The aim is to find the biaxial strain in the (0001) plane at which the density of Rh2Ir (CdI2 type) reaches 16.05 g/cm³, within 0.03 g/cm³. Calculations with PBE in GPAW are used to answer this. Calculations are available only at the settings -2.4, -1.6, -0.8 and 0 %.

The search begins at 0 %, where the result is 15.48 g/cm³.

It is established that stretching a crystal usually lowers its density. Since the value so far is too low, the search moved to −1.6 %, where the calculation gave 15.84 g/cm³.

The last two results, joined by a straight line, point to about −2.53 %. Since the nearest available setting is −2.4 %, the next run is made there. It gives 16.04 g/cm³.

The result falls within the tolerance, which ends the search after three runs.